## Selecting from crystals of three elements by volume per atom

Which of 9 crystals of three elements has a volume per atom of 10.548 Å³, within 0.700 Å³? The search answers this by calculating one candidate at a time with PBEsol in Quantum ESPRESSO.

The following table gives the mean atomic mass of each candidate, known beforehand.

| candidate | structure | mean atomic mass (u) |
|---|---|---|
| CoPdSi2 | P4/mmm | 55 |
| LiNiO2 | I4_1/amd | 24 |
| HfTiO4 | I-4m2 | 48 |
| SrCa6Ge | P4/mmm | 50 |
| LiAu7O4 | C2/m | 121 |
| VMnBe | Ama2 | 38 |
| BaNaP | P-62m | 64 |
| Ni2PdPt | P2/m | 105 |
| Mg4GaSb | R-3m | 48 |

The choice of candidates is guided by earlier results. For crystals of three elements, those with a higher mean atomic mass mostly have a larger volume per atom.

The search starts with HfTiO4. The result is 12.628 Å³.

Too high a value calls for a lower mean atomic mass. The next candidate is VMnBe, at 38 u. The result is 10.406 Å³.

This is within the tolerance. This crystal is the one sought.